# In search of the right share of N replaced by S: the maximum gap near the Fermi level of AlGa2N3 (Cm)

My question here is simple: what share of N replaced by S brings the maximum gap near the Fermi level of AlGa2N3 (Cm) to 2.09 eV, give or take 0.04 eV? To find out, I ran PBEsol+D3(BJ) calculations in GPAW. I used crystal structures that had already been relaxed with PBE. Only the following settings could be computed: 0, 5.56, 8.33 and 16.67 %.

I started at 0 % and got 2.40 eV. At the edge of the available range, the first setting gives a value above the target. The search is thus restricted to one side. Setting 5.56 % is tried next and yields 2.11 eV. Since this is within the tolerance, there was no need for another run.